We have 10 crystals of two elements and want one with a density of 5.49 g/cm³, give or take 0.40 g/cm³. Each candidate gets its own PBE calculation in VASP.

The mean atomic mass of every candidate is already known, as the table below lists.

```
candidate,structure,mean atomic mass (u)
Ta3Ga,Cu3Au type,153.14
InSb4,Im-3m,120.37
Mn2Zn,antifluorite,58.42
AlSn4,Im-3m,100.36
BaBe3,I4/mmm,41.09
SiCl,Fd-3m,31.77
Si2Ge,R3m,42.93
GeBr,NiAs type,76.27
In2Se3,Cmmm,93.31
Ir3F,Cu3Au type,148.91
```

Earlier results for crystals of two elements show that those with a higher mean atomic mass mostly have a higher density as well. This trend guides the choice of candidates. The first candidate is Ir3F, and its density comes out at 17.42 g/cm³. To bring the value down, we try Si2Ge, with a mean atomic mass of 42.93 u, which is lower. It returns 3.53 g/cm³. A straight line through the last two results puts the target at a mean atomic mass of about 57.88 u. Of the remaining candidates, Mn2Zn comes nearest with 58.42 u, and it gives 5.77 g/cm³. With that, the search finds its crystal and ends.